To find which of 11 crystals that contain nitrogen reaches a band gap of 3.153 eV (within 0.090 eV), I ran PBEsol in SIESTA 5.4.2 on one candidate after another. For the structures I used r2SCAN relaxations done in advance, with a different method from the one used here.

Here are the candidates with their known mean atomic mass:

| candidate | mean atomic mass (u) |
|---|---|
| InBN2 (P-6m2) | 38 |
| AlN (zinc blende) | 20 |
| TaNO (C2/m) | 70 |
| In3BN4 (Pm) | 51 |
| HfMoN2 (P-6) | 76 |
| ZnGeN2 (Pna2_1) | 42 |
| MoN (P6_3/mmc) | 55 |
| ScInN2 (Pmc2_1) | 47 |
| Sc4GaN5 (R-3m) | 32 |
| Zr2Ta2CN (P3m1) | 95 |
| Ta2NbN3 (P3m1) | 83 |

In earlier results for crystals that contain nitrogen, the ones with a higher mean atomic mass mostly had a smaller band gap, which is what I used here.

1. The first candidate is HfMoN2, and its band gap comes out as 0.000 eV.
2. To bring the value up, Sc4GaN5 is chosen for its lower mean atomic mass (32 u). Result: 0.283 eV.
3. The value is too low, so AlN is tried next for its lower mean atomic mass of 20 u. It gives 3.182 eV.

So this crystal is the answer, after three runs.